## Adjustment of pressure to reach a target mean nearest-neighbour distance in Al2O3 (R-3c)

The search concerns Al2O3 (R-3c) and asks which pressure brings its mean nearest-neighbour distance to 1.8227 Å, within 0.0020 Å. The answer is obtained from PET-MAD-S 1.6 calculations in UPET. Calculations are available only at 0, 5, 10 and 15 GPa.

A first calculation at 0 GPa yields 1.8572 Å. Pressure usually brings the atoms closer together, as is known. As the value so far is too high, the search continues with 5 GPa, which produces 1.8448 Å. The last two results, joined by a straight line, point to about 13.9 GPa. The nearest available setting is used, at 15 GPa, and gives 1.8229 Å. This satisfies the tolerance. The search therefore ends, having required three runs in total.

A complete list of the runs, in the order in which they were made, is given in the table below.

| pressure (GPa) | mean nearest-neighbour distance (Å) |
|---|---|
| 0 | 1.8572 |
| 5 | 1.8448 |
| 15 | 1.8229 |